To find the pressure that brings the volume per atom of LaAgO3 (cubic perovskite) to 12.7 Å³ (within 0.1 Å³), a series of r2SCAN calculations was run in VASP. Only the following settings can be checked: 0, 5, 10 and 15 GPa.

Starting at 0 GPa yields 13.4 Å³.

At this stage the value is too high. Given that pressure lowers the volume per atom, 10 GPa is the setting to try. It returns 12.7 Å³.

With 12.7 Å³ at 10 GPa, the target is reached in two runs.